Runs with PBE+D3 in CP2K 2026.2 are used to find the share of S replaced by Te at which Zn2SeS (P-4m2) has a lattice parameter c of 5.78 Å, to within 0.02 Å. Calculations are available only at the following settings: 0, 33.3, 66.7 and 100 %.

The first setting tried is 100 %, and the value there is 5.90 Å.

The first run was made at a setting at one end of the range, and its value was too high, so only settings on one side remain. The next run therefore uses 66.7 %, which gives 5.77 Å.

This is within the tolerance, and the search ends after two runs.